## A search of crystals of space group R32 for a specified band gap

The task was to identify which of 11 crystals of space group R32 has a band gap of 4.2 eV within 0.2 eV. The band gap was computed successively for individual candidates with HSE06 in the unnamed plane-wave code. The structures entering these calculations had been optimized with PBEsol. The candidates and their previously known mean atomic mass are as follows.

| candidate | mean atomic mass (u) |
|---|---|
| YGaO3 | 41 |
| YAuO3 | 67 |
| LaIn2SbO6 | 59 |
| YInO3 | 50 |
| SrSc2ZrO6 | 36 |
| LaScIn2O6 | 51 |
| SrHfAl2O6 | 42 |
| YAlO3 | 33 |
| In5Sn | 115 |
| YTlO3 | 68 |
| LaIn2BiO6 | 67 |

Earlier results for crystals of space group R32 show that those with a higher mean atomic mass mostly have a smaller band gap. This trend was used to guide the choice among the candidates. For LaIn2BiO6, the first candidate, the calculation yields 3.0 eV. With the value below the target, the search moved to LaScIn2O6, a crystal with a lower mean atomic mass (51 u), which gives 4.3 eV. With the tolerance met, this crystal is identified as the one sought.